The aim is to find the strain along [001] under uniaxial stress that gives VO2 (rutile) a transverse strain of -0.41 %, within 0.06 %. This is worked out with a series of calculations using PBEsol in GPAW 26.7.0. Only -2, -1, +1 and +2 % are available as settings for the runs.

A first calculation at -2 % yields 0.56 %. The value so far is too high. Since a crystal that is stretched in one direction usually shrinks across it, the next setting to try is -1 %, which gives 0.28 %. A linear estimate from the last two runs points to about +1.5 %. The nearest setting we can use is +1 %, and it gives -0.29 %. That was a step the right way, but not a big enough one. At +2 %, further along, the result is -0.58 %. Neither +1 % nor +2 % works. These neighbouring settings give results on either side of the target of -0.41 %, but both fall outside the tolerance. The best we can do is +1 %, which gives -0.29 %, while a straight line between the two results crosses the target at about +1.4 %.